For HfPtS4 (P2/m), we search for the biaxial strain in the (100) plane that brings the density to 6.97 g/cm³, allowing a deviation of 0.02 g/cm³. All runs use PBE+D3(BJ) in VASP. Only the following settings are available for runs: -2, -1, 0, +1 and +2 %.

We begin at 0 % and obtain 7.03 g/cm³. The value so far is too high. Since stretching a crystal usually lowers its density, the next setting should be +2 %. The run at +2 % gives 6.88 g/cm³. From a straight line through the last two points we estimate +0.8 %. The closest setting available is +1 %, giving 6.96 g/cm³. We have reached the target of 6.97 g/cm³ within the tolerance, which ends the search.